### Minimum direct gap among crystals that contain magnesium

Problem: which of 11 crystals that contain magnesium has a minimum direct gap of 1.163 eV, to within 0.090 eV? We calculate the minimum direct gap with PBEsol in GPAW 26.7.0, one candidate at a time. The crystal structures had been relaxed with r2SCAN before these calculations. Below is the mean atomic mass of each candidate, known before the search starts.

```
candidate       structure  mean atomic mass (u)
Mg3Zn2CdO6             Pm                  34.3
MgSiAs2O8            Amm2                  27.5
CaMg2CdS4              Cm                  41.2
MgScS2I             I-4m2                  52.1
Mg2TiSiO6              R3                  22.1
MgZnO2                 Cm                  30.4
Mg3Ti2ZnSi2O12         P1                  24.1
MgCd5SeS5            P31m                  68.8
MgS              wurtzite                  28.2
CaMg2CdTe4             Cm                  88.9
MgTiO3                R3c                  24.0
```

In earlier work on crystals that contain magnesium, crystals with a higher mean atomic mass mostly had a smaller minimum direct gap. We rely on this trend, within crystals that contain magnesium, to pick the next candidate. Starting with Mg3Ti2ZnSi2O12, we find a minimum direct gap of 3.476 eV. The value exceeds the target, so MgCd5SeS5, with a higher mean atomic mass of 68.8 u, comes next and gives 1.215 eV. This crystal matches the target of 1.163 eV, and the search ends after two runs.